At which pressure does the volume per atom of CsW3O9 (P6/mmm) reach 14.49 Å³, within 0.04 Å³? We answer this with PET-OMat-S calculations in UPET. The setting must come from the list 0, 2.5, 5, 7.5 and 10 GPa, as these are the only values at which a run is possible.

The first run, at 0 GPa, gives 14.74 Å³.

The value so far is too high. Since pressure lowers the volume per atom, the next run moves to 2.5 GPa, which gives 14.52 Å³. After two runs, the setting 2.5 GPa yields 14.52 Å³ and so meets the target.